The question in this section is which of 12 crystals of space group R3c that contain oxygen has a density of 7.176 g/cm³, to within 0.100 g/cm³. The density was calculated one candidate at a time with SevenNet-l3i5 in SevenNet 0.13.0.

The mean atomic mass of each candidate is already known and is listed in the table below.

```
candidate  mean atomic mass (u)
VFeO3                     30.96
ZrZnO3                    40.92
ScBiO3                    60.39
HfCdO3                    67.78
TiRuO3                    39.39
LiNbO3                    29.57
CdSnO3                    55.82
HfZnO3                    58.37
VMnO3                     30.78
AlInO3                    37.96
AlGaO3                    28.94
CdTiO3                    41.65
```

Previous results indicate that, for crystals of space group R3c that contain oxygen, those with a higher mean atomic mass tend to have a higher density as well. I used this to select the candidates. For the first candidate, VMnO3, the density is 4.731 g/cm³. As this is too low, a crystal with a higher mean atomic mass was needed, and HfZnO3, at 58.37 u, gives 8.155 g/cm³. The value is above the target, so the next candidate has a lower mean atomic mass. This is CdTiO3 (41.65 u), which gives 5.876 g/cm³. The last two results give a linear estimate of about 51.19 u for the mean atomic mass. Among those left, CdSnO3 comes nearest at 55.82 u, and its result is 7.131 g/cm³. As this falls within the tolerance, this crystal is the one sought, and no further crystals were examined.